Which of 15 crystals that contain silicon has a minimum direct gap of 5.1 eV, within 0.2 eV? The minimum direct gap is calculated with r2SCAN in GPAW 26.7.0, one candidate at a time. The structures used here are those obtained by relaxation with PBE.

The table gives the known mean atomic mass for every candidate.

| candidate | structure | mean atomic mass (u) |
|---|---|---|
| In2SiGeO7 | Cm | 40.21 |
| Si3GeO8 | C2 | 23.74 |
| Mg2SiSnO6 | R3 | 29.14 |
| TiSiO4 | F-43m | 23.32 |
| Ru2SiGe | P2_1 | 75.71 |
| SiO2 | P3_221 | 20.03 |
| SiGe3 | P6_3mc | 61.49 |
| MgSiN2 | P3m1 | 20.10 |
| HfSiC2 | P3m1 | 57.65 |
| SnSiO4 | F-43m | 35.13 |
| SiGe | P-3m1 | 50.36 |
| Si4GeC5 | P3m1 | 24.50 |
| SiGeO4 | F-43m | 27.45 |
| MgSiO3 | C2/c | 20.08 |
| Li8SiGeO8 | Amm2 | 15.79 |

Among crystals that contain silicon, a higher mean atomic mass has mostly gone with a smaller minimum direct gap in earlier results. The choice of candidates follows this. The search starts with HfSiC2, which gives 1.5 eV. This is too low, so a crystal with a lower mean atomic mass is next: Si4GeC5, with 24.50 u. It gives 3.5 eV. The value lies below the target. Next comes Li8SiGeO8, which has a lower mean atomic mass, namely 15.79 u, and gives 5.1 eV. This crystal is the one sought, and the search ends.